### Searching among cadmium-doped crystals for a given change in volume per atom

Which of 10 cadmium-doped crystals has a change in volume per atom of −0.63 %, within 0.10 %? The change in volume per atom is calculated with PBEsol in VASP, one candidate at a time.

The table lists the distance to the site's neighbours of each candidate from earlier calculations.

| candidate | crystal structure | defect | mean distance to neighbours (Å) |
|---|---|---|---|
| MgZnO2 | Cm | Cd-doped, cell of 24 atoms | 2.168 |
| Al4Ag3 | I4/mmm | Cd-doped, cell of 35 atoms | 2.874 |
| In2Ag2Se3S | C2 | Cd-doped, cell of 32 atoms | 2.599 |
| NaGaSi2O6 | C2/c | Cd-doped, cell of 40 atoms | 2.215 |
| GaIn2P3 | I-4m2 | Cd-doped, −1% biaxial strain in the (001) plane, cell of 30 atoms | 2.530 |
| Ta2AlC | P6_3/mmc | Cd-doped, cell of 32 atoms | 2.986 |
| Y2Sc5InN8 | C222 | Cd-doped, cell of 32 atoms | 2.429 |
| Zn2SeS | P-4m2 | Cd-doped, cell of 32 atoms | 2.501 |
| Mg5In | P-62m | Cd-doped, cell of 36 atoms | 3.132 |
| AlGaO3 | R3c | Cd-doped, cell of 40 atoms | 2.205 |

For cadmium-doped crystals, earlier results link a larger distance to the site's neighbours to lower values of change in volume per atom in most cases, which guides the choice of candidate. First comes Cd-doped MgZnO2, which gives 2.73 %. The value is too high, so Cd-doped Ta2AlC is tried next for its larger distance to the site's neighbours of 2.986 Å. It gives 0.94 %. This is above the target. A candidate with a larger distance to the site's neighbours should help, and Cd-doped Mg5In has one, at 3.132 Å. Its result is −0.61 %. Being close enough to −0.63 %, this crystal ends the search.